# Y2C3N6 (C2/m): the biaxial strain in the (001) plane that gives a chosen density

The question here is the biaxial strain in the (001) plane at which the density of Y2C3N6 (C2/m) comes to 3.790 g/cm³, within 0.010 g/cm³. It is answered by calculations with PBEsol in the unnamed code. Calculations can be done at -4.5, -3, -1.5 and 0 % and at no other setting.

The search begins at 0 %, with a result of 3.603 g/cm³.

It is known that stretching a crystal usually lowers its density. With the current value too low, the search continues at −1.5 %, which yields 3.693 g/cm³.

A straight line through the last two runs reaches the target at about −3.1 %. The nearest setting available is −3 %, which gives 3.785 g/cm³.

The result lies close enough to 3.790 g/cm³, so the search stops after three runs.